The aim is to find the pressure at which ScP (rock salt) has a volume per atom of 17.4 Å³ to within 0.1 Å³, using PBEsol in the unnamed plane-wave code. We can carry out calculations at 0, 4, 8 and 16 GPa, and at no other settings.

Starting at 8 GPa, we obtain 16.9 Å³. So far the result is too low, and pressure lowers the volume per atom. That points to 4 GPa, which gives 17.4 Å³. That is within the tolerance of the target, so the search stops here.